The task is to tune the strain along [001] under uniaxial stress for SiO2 (Fddd) until its minimum direct gap is 7.54 eV, give or take 0.01 eV. Each run is an HSE06@PBE calculation in GPAW. The atomic positions and cells were first relaxed with PBEsol. Only 0, +1.2, +2.4 and +3.6 % can be used as settings.

Starting at +2.4 % gives 7.48 eV. The result lies below the target. To see which way to move, we run at +1.2 %. The value there is 7.51 eV.

The last two runs define a straight line. It meets the target at roughly 0.0 %. At 0 %, the nearest setting, we get 7.54 eV. This is within the tolerance. The search ends after three runs.

Below are all the runs from above. They appear in the order in which they were made.

| strain (%) | minimum direct gap (eV) |
|---|---|
| 2.4 | 7.48 |
| 1.2 | 7.51 |
| 0 | 7.54 |